This study searches for the pressure that brings the lattice parameter a of AlGa (P4/mmm) to 2.88 Å, to within 0.01 Å, using rVV10 calculations in VASP. Runs can be performed at 0, 2, 4, 6 and 8 GPa, and at no settings in between.

The first run, at 0 GPa, gives 2.99 Å. At this point the result is too high. It is known that pressure usually shortens the lattice parameters. This points the search toward 4 GPa, where the value is 2.93 Å.

A straight line through the last two runs reaches the target at about 7.3 GPa. The nearest available setting is 8 GPa, which gives 2.88 Å. This meets the target of 2.88 Å within the tolerance, so the search stops after three runs.